Targeting a prescribed lattice parameter c of Al4AsP3 (Pm) via the share of Al replaced by Zn

Objective: the share of Al replaced by Zn at which Al4AsP3 (Pm) has a lattice parameter c of 6.7859 Å, to within 0.0060 Å. Method: GFN1-xTB as implemented in tblite. Calculations are available only at the following settings: 0, 6.25, 12.5 and 25 %.

Starting at 25 %, the calculation returns 6.8952 Å. An extreme setting was tried first. Its result was too high, which leaves only the settings on one side of it. Of these, 12.5 % is run next and gives 6.8349 Å.

A linear fit to the two most recent results places the target near 2.3 %. At 0 %, the nearest setting available, the result is 6.7851 Å. With this result inside the tolerance, the search concludes after three runs.